**Finding the share of Se replaced by Te that gives MgSe (rock salt) a wanted volume per atom**

For MgSe (rock salt), we look for the share of Se replaced by Te that brings the volume per atom to 25.1 Å³, within 0.3 Å³. Each setting is calculated with LAK, using VASP. Possible runs are restricted to the settings 0, 16.7, 66.7, 83.3 and 100 %.

Run 1 is at 16.7 %. It gives 21.8 Å³. Too low. One run alone does not tell which way to move, so a second run follows at 83.3 %, giving 26.0 Å³. Drawing a straight line through the last two points puts the target near 69 %. We run at 66.7 %, the closest setting, and get 25.0 Å³. Since this lies within the tolerance, the setting is accepted and the search ends.

All runs from this search are collected below in the order they were carried out.

```
share replaced (%)	volume per atom (Å³)
16.7	21.8
83.3	26.0
66.7	25.0
```